At which pressure does the volume per atom of Ta2O5 (I4/mmm) come to 18.47 Å³, within 0.06 Å³? This was determined from PBE calculations in ABINIT. The available settings are limited to 0, 2.5, 5 and 10 GPa.

The initial run was done at 0 GPa and yields 19.09 Å³. The value so far is too high. Since pressure lowers the volume per atom, the next run uses 5 GPa, which gives 18.45 Å³. With this, the tolerance is satisfied and the search was stopped.